Biaxial strain in the (010) plane needed for a chosen in-plane stress in TiWO4 (Cmmm)

Goal: find the biaxial strain in the (010) plane that gives TiWO4 (Cmmm) an in-plane stress of -7.0 GPa, to within 1.0 GPa. Each run is a PBE calculation in SIESTA 5.4.2. Calculations exist for -2, -1, +1 and +2 % and for no other settings.

A first calculation at +1 % returns 5.6 GPa. The current value is too high, and more stretching needs more tensile stress. We therefore try -2 % and get -13.6 GPa. A straight line through the last two runs reaches the target near -1.0 %. The closest available setting is -1 %, which gives -6.4 GPa. This is within the tolerance, so the search ends.